Using VASP with PBEsol, we search for the pressure that gives NiPd3Ge4 (Pm) a lattice parameter b of 3.4704 Å, accepting any result within 0.0040 Å of this value. Within the present set of calculations, the setting can take only the values 0, 2.5, 5, 7.5 and 10 GPa, and values in between are not accessible.

At 0 GPa, the starting point of the search, the result is 3.5436 Å. As the current result is too high and pressure usually shortens the lattice parameters, the search continues on the side this indicates, with 5 GPa. That run gives 3.5035 Å. The linear estimate from the last two runs places the target at roughly 9.1 GPa, so the next run is made at 10 GPa, the nearest setting available. It gives 3.4691 Å. This lies within the tolerance around the target of 3.4704 Å, so the search ends here after three runs.